This search looked for a density of 9.97 g/cm³, within 0.30 g/cm³, among 9 crystals of three elements. The density was computed candidate by candidate with PET-OMat-S in UPET. The table below gives the known mean atomic mass of every candidate.

```
candidate                   mean atomic mass (u)
Hf3W3C5 (Cm)                              104.28
RbCdBr3 (cubic perovskite)                 87.52
RuMoN2 (P-3m1)                             56.26
MnCoNi2 (Pmmm)                             57.81
Ir3Te5Se (Cm)                             143.74
NaHO (P2_1/m)                              13.33
Ga3As2P (Cc)                               65.00
CrNi6Mo (Pmm2)                             62.51
CePtSn (Pnma)                             151.30
```

For crystals of three elements, earlier results indicated that the density was mostly higher when the mean atomic mass was higher. Candidates were picked on that basis.

1. The search began with RbCdBr3, which gave 4.17 g/cm³.
2. Since the value fell short of the target, Ir3Te5Se was chosen for its higher mean atomic mass of 143.74 u. Its result was 9.99 g/cm³.

With this result inside the tolerance, the crystal was identified and no further candidates were examined. The search used two runs.